For Mg3P2 (Pn-3m), the thickness of a film with (111) faces is sought at which the ionisation energy equals 4.19 eV to within 0.01 eV. The runs use PBEsol in Quantum ESPRESSO. Calculations can be done at 3.5, 6.9, 10.4 and 13.8 Å and at no other setting.

At 13.8 Å, the first run gives 4.39 eV. A value that is too high at the outermost setting leaves a single direction open. The search therefore continues with 10.4 Å and obtains 4.36 eV.

Moving in the same direction, since the last step did not go far enough, the next run at 6.9 Å yields 4.27 eV. The last change went the right way without reaching the target. Continuing to 3.5 Å gives 4.19 eV. This agrees with 4.19 eV to within the tolerance, and the search is complete.